Target: a density of 3.175 g/cm³ for Al4Se3S (P3m1), to within 0.010 g/cm³, by varying the biaxial strain in the (0001) plane. Calculations were done with PBE+D3(BJ) in VASP 6.6.1. Calculations can only be run at the following settings: -1.5, 0, +1.5 and +3 %.

A first calculation at -1.5 % yields 3.378 g/cm³.
Stretching a crystal usually lowers its density, as is well established. With the value too high, the search moves to +1.5 % and obtains 3.234 g/cm³.
From the last two runs, a linear estimate gives roughly +2.7 %. The run at +3 %, the closest available, yields 3.168 g/cm³.
That is within the tolerance of the target, so the search stops here.